### Minimum direct gap of Y3ZnTlP4 (P-43m) as a function of pressure

We determine, with PBE in GPAW, the pressure at which Y3ZnTlP4 (P-43m) attains a minimum direct gap of 1.741 eV to within 0.005 eV. The accessible settings are restricted to 0, 1, 2 and 3 GPa.

We begin at 0 GPa and obtain 1.807 eV. An end setting was tried first, and its result exceeded the target. Settings on one side are left, so 1 GPa is run next, yielding 1.775 eV.

A straight line through the last two runs reaches the target at about 2.1 GPa. The nearest available setting, 2 GPa, gives 1.739 eV. This is within tolerance of the target, and no further runs are needed.